The question is at which biaxial strain in the (0001) plane the density of Si2GeSn2 (R3m) equals 4.583 g/cm³, to within 0.010 g/cm³. It is answered by PBEsol calculations carried out in VASP. Runs are available only at the following settings: -2, -1, 0, +1 and +2 %.

First run: setting 0 %, result 4.658 g/cm³. The current result is too high. It is known that stretching a crystal usually lowers its density. Accordingly, +1 % is chosen next. Result: 4.587 g/cm³. The result agrees with the target of 4.583 g/cm³ within the tolerance. The search is complete after two runs.